**Search over biaxial strain in the (001) plane for a chosen in-plane stress of Cs2NaInCl6 (Fm-3m)**

The task is to find the biaxial strain in the (001) plane at which the in-plane stress of Cs2NaInCl6 (Fm-3m) reaches 0.73 GPa, within 0.08 GPa. Calculations with PBEsol in VASP answer this. Calculations are available only at -1.6, -0.8, +0.8 and +1.6 %.

The first run is at +0.8 %. It gives 0.37 GPa.

A result that is too low calls for a change of setting. The change is chosen because more stretching needs more tensile stress. +1.6 % is taken next. It yields 0.69 GPa.

The result matches the target of 0.73 GPa within the tolerance. No further run is needed.